# Screening films with (100) faces by ionisation energy

The question is which of 10 films with (100) faces reaches an ionisation energy of 5.35 eV, within 0.10 eV. I compute the candidates one by one with PBE in GPAW. All structures come from an earlier relaxation with PBEsol.

From earlier calculations, I already have the band gap for every candidate:

| candidate | crystal structure | film | band gap (eV) |
|---|---|---|---|
| ZrHfSe4(100) | I-4m2 | 10.5 Å | 0.5 |
| ZrSiO4(100) | I-4m2 | 5.6 Å | 3.2 |
| SiGeO4(100) | Cmmm | 12.1 Å | 2.8 |
| Al2GaAs2P(100) | Imm2 | 7.9 Å | 1.1 |
| Hf3Sn2O10(100) | – | 9 Å, Sn at the surface | 0.6 |
| Zn2HgTe2Se(100) | Imm2 | 8.6 Å | 1.2 |
| HfTiO4(100) | I-4m2 | 3.9 Å | 3.8 |
| TiWO4(100) | Imm2 | 8.0 Å | 0.3 |
| ZrSe2(100) | Pca2_1 | 6.7 Å | 0.8 |
| ZnO(100) | P4_2/mnm | 5.5 Å | 1.4 |

I chose candidates with this in mind: among films with (100) faces, earlier results show that the ionisation energy is mostly higher where the band gap is larger.

Starting with Zn2HgTe2Se(100), I obtain an ionisation energy of 5.15 eV.

The last result falls short, so I turn to ZnO(100), whose band gap of 1.4 eV is larger. This gives 5.36 eV.

So this crystal is the one I was looking for, found after two runs.